**Adjustment of biaxial strain in the (001) plane to set the minimum direct gap of AlP (zinc blende)**

Target: minimum direct gap of AlP (zinc blende) equal to 4.24 eV ± 0.02 eV, varying the biaxial strain in the (001) plane. Method: G0W0@PBE, run in ABINIT. Crystal structures were relaxed beforehand with PBEsol. Runs can be performed at -2, -1, 0, +1 and +2 %, and at no other setting.

Starting at 0 %, the result is 4.14 eV. This is too low. A single run does not show the direction of change, so a second run is made at +2 %, giving 3.84 eV.

A straight line through the two most recent runs puts the target at roughly −0.7 %. The next run uses −1 %, the closest possible setting, and yields 4.19 eV. The previous step did not go far enough, so the setting is moved on in the same direction, to −2 %. This gives 4.23 eV. The deviation from 4.24 eV is within the tolerance. The search is complete after four runs.

All runs described above are listed below in the order in which they were made.

```
strain (%)  minimum direct gap (eV)
0                              4.14
2                              3.84
−1                             4.19
−2                             4.23
```